Search over biaxial strain in the (0001) plane for a given band gap of Mo2TeSe2S (P3m1)

This part of the data set records a search for the biaxial strain in the (0001) plane that brings the band gap of Mo2TeSe2S (P3m1) to 0.252 eV, to within 0.010 eV, using calculations with LDA in GPAW. The calculations start from crystal structures that had previously been relaxed with PBE+D3(BJ). Because runs are possible only at -1.6, -0.8, 0 and +0.8 %, any setting outside this list lies beyond what the data set can address.

A first calculation at 0 % returns 0.398 eV. The result is too high, but one run cannot show which way the setting should change, so the next calculation is done at -0.8 %. It gives 0.431 eV. The last change went the wrong way. A run on the other side, at +0.8 %, returns 0.256 eV. With this the search was complete, since the result is within the tolerance.

The table below lists every run described above in the order in which it was carried out.

```
strain (%)	band gap (eV)
0	0.398
-0.8	0.431
0.8	0.256
```